The minimum direct gap of AgNO2 (Imm2) as a function of strain along [100] under uniaxial stress

For AgNO2 (Imm2), we seek the strain along [100] under uniaxial stress at which the minimum direct gap comes to 1.937 eV within 0.005 eV, using r2SCAN+D3(BJ) calculations in the unnamed plane-wave code. Calculations are available only at -1.2, 0, +1.2 and +2.4 %, so the answer must be chosen from these settings.

At +1.2 %, the starting point, the result is 1.903 eV. The value is below the target. As a single point gives no direction, the next run is at +2.4 %, which yields 1.935 eV. This agrees with the target of 1.937 eV within the tolerance, so the search ends after two runs.